Here is our question. At which strain along [110] under uniaxial stress does the volume per atom of CsPbBr3 (cubic perovskite) reach 43.51 Å³, within 0.03 Å³? We answer it with PBE calculations in ABINIT. Only the following settings can be chosen for a run: -2.4, -1.2, 0, +1.2 and +2.4 %.

Let us start with 0 %. The result is 43.36 Å³. The current value is too low. Here the physics helps, since stretching a crystal usually gives it more volume. The next setting is therefore +2.4 %. It gives 43.63 Å³. The last two runs define a straight line. That line hits the target near +1.3 %. We run at +1.2 %, the nearest setting, and obtain 43.50 Å³. The result is close enough to the target of 43.51 Å³. We can stop the search now.

Let us gather all the runs in one place. The table below shows them in the order they were made.

```
strain (%)  volume per atom (Å³)
0                          43.36
2.4                        43.63
1.2                        43.50
```